# Picking a candidate from crystals that contain zirconium by electronic permittivity

The question is which of 10 crystals that contain zirconium has an electronic permittivity of 4.4, within 0.1. We calculate the electronic permittivity one candidate at a time with PBE in VASP 6.6.1. Here is the minimum direct gap of each candidate, taken from earlier calculations:

| candidate | minimum direct gap (eV) |
|---|---|
| ZrHfTi2O8 (C222) | 2.208 |
| Zr3N4 (I-43d) | 1.698 |
| ZrO2 (I4_1/amd) | 4.106 |
| ZrSnPb2O6 (Cm) | 2.304 |
| ZrHfCd2O6 (R3) | 2.561 |
| ZrSnPb2O6 (Fm-3m) | 2.463 |
| BaCaZr2O6 (Fm-3m) | 3.205 |
| BaZr2SnO6 (Amm2) | 3.458 |
| ZrSnPb2O6 (P4mm) | 2.517 |
| Ba2ZrO4 (I4/mmm) | 3.236 |

Within crystals that contain zirconium, the electronic permittivity is mostly lower when the minimum direct gap is larger, based on earlier results. We lean on that here. Our first run is on ZrSnPb2O6 (P4mm), which gives 6.0. Above target, so on to BaZr2SnO6, where the minimum direct gap is larger (3.458 eV). It gives 5.4. Too high. Next is ZrO2, whose minimum direct gap is larger at 4.106 eV, and it gives 4.4. The search is done, since this crystal is the match. Total: three runs.